## Setting the minimum direct gap of Al6AsP5 (Cm) through the strain along [001] under uniaxial stress

At which strain along [001] under uniaxial stress does the minimum direct gap of Al6AsP5 (Cm) reach 2.05 eV, within 0.01 eV? r2SCAN calculations in VASP answer this. Calculations are available only at the following settings: -2, -1, 0, +1 and +2 %.

The search begins at 0 %, with a result of 2.07 eV. A second run is needed to find the direction, since the value is too high. At -1 % it gives 2.05 eV. The result meets the target of 2.05 eV within the tolerance, so no further run is needed. The search took two runs.